Adjusting pressure to obtain a given volume per atom for NiCu4Ag2 (I4mm)

Using UPET with PET-OMat-S, I determine at which pressure the volume per atom of NiCu4Ag2 (I4mm) is 12.610 Å³, to within 0.060 Å³. The protocol allows runs at 0, 4, 8, 12 and 16 GPa and at no other settings.

My first calculation is at 16 GPa, with a result of 12.109 Å³. The last run left the value too low. Given that pressure lowers the volume per atom, the next setting should be 8 GPa. With it I get 12.634 Å³. With this the target is met, and I close the search after two runs.